**Screening of crystals of space group P-3m1 that contain tellurium for a chosen maximum atomic spin moment**

Using GPAW with PBEsol, maximum atomic spin moment is calculated candidate by candidate to find which of 12 crystals of space group P-3m1 that contain tellurium reaches 4.0 μB within 0.1 μB. As a starting point, the table below gives the volume per atom of each candidate from earlier calculations.

| candidate | volume per atom (Å³) |
|---|---|
| Mn3CrTe4 | 20.764 |
| MnFeTe2 | 18.625 |
| CaMn2Te3 | 25.421 |
| LiTiTe2 | 22.268 |
| MnNiTe2 | 18.921 |
| MnCdTe2 | 24.975 |
| CrPtTe4 | 24.464 |
| Mn2ZnTe3 | 21.893 |
| MnZnTe2 | 22.582 |
| MnCrTe2 | 20.822 |
| CrFeTe2 | 18.467 |
| CrNiTe2 | 18.802 |

For crystals of space group P-3m1 that contain tellurium, earlier results show that a larger volume per atom mostly goes with a larger maximum atomic spin moment. This trend guides the choice of the next candidate.

For MnNiTe2, the first candidate, the calculated maximum atomic spin moment is 3.2 μB. Since the value is too low, MnCrTe2 is tried next, having a larger volume per atom of 20.822 Å³. It yields 3.5 μB. A straight line through the last two results puts the target at a volume per atom of about 23.990 Å³. Closest among those left is CrPtTe4 (24.464 Å³), which gives 2.7 μB. The result for CrPtTe4 moved away from the target, against the rule of thumb, so volume per atom is not the only factor. The search continues. Next is CaMn2Te3, whose volume per atom of 25.421 Å³ is larger. Its result is 4.1 μB. Since this agrees with the target of 4.0 μB, the search ends with this crystal.